Calculations with PET-OMat-S in UPET are used to find, among 13 crystals of space group P-62m that contain arsenic, one with a formation energy of −0.765 eV/atom within 0.030 eV/atom. Each calculation treats a single candidate.

The following table lists the candidates together with their mean nearest-neighbour distance, taken from earlier calculations.

```
candidate    mean nearest-neighbour distance (Å)
Co2NiPtAs2                                  2.37
Fe2As                                       2.35
CaLiAs                                      2.84
Mn3Ru3AsP2                                  2.42
CoRhAs                                      2.42
Mn3Ni3AsP2                                  2.31
Ca3Ag3AsP2                                  2.80
Mn3Pd3AsP2                                  2.46
V6As5P                                      2.44
Li6CoAs2                                    2.65
Ca3Ag3SbAs2                                 2.90
V3As2Se3                                    2.51
MnFeAs                                      2.43
```

Earlier results for crystals of space group P-62m that contain arsenic show that those with a larger mean nearest-neighbour distance mostly have a lower formation energy. This guides the choice of the next candidate.

Starting with Li6CoAs2, one obtains −0.254 eV/atom.

The value lies above the target. Choosing a larger mean nearest-neighbour distance, the next candidate is Ca3Ag3SbAs2 at 2.90 Å, giving −0.751 eV/atom.

The crystal sought has thereby been found, after two runs in total.